The question is at which biaxial strain in the (001) plane the band gap of Ba2ZrTiO6 (Pmm2) reaches 2.486 eV, within 0.007 eV. I answer it with PBEsol calculations in GPAW. Only the following settings can be run: -3, -2, -1 and 0 %.

The first run, at −2 %, gives 2.440 eV. This is below the target, but one run alone does not show the trend. The second run, at −3 %, gives 2.487 eV. The result is within tolerance of the target, so no further runs are needed. Total: two runs.